Setting the band gap of H4C9N2O (C2/m) through the choice of pressure

Using the unnamed code with r2SCAN, we change the pressure for H4C9N2O (C2/m) until its band gap lies within 0.010 eV of 1.719 eV. Structures were relaxed beforehand with HSE06+D3. The available settings are 0, 0.5, 1, 1.5 and 2 GPa, and no others.

A first calculation at 1 GPa yields 1.646 eV. The value falls short of the target. To find the direction, a second run is made at 0 GPa. It gives 1.746 eV.

A straight line through the last two results points to roughly 0.27 GPa. We take 0.5 GPa, the nearest setting available, and get 1.695 eV. Between the neighbouring settings 0 GPa and 0.5 GPa the result passes 1.719 eV, yet both miss the tolerance. The nearer is 0.5 GPa at 1.695 eV, and interpolating between them gives roughly 0.26 GPa.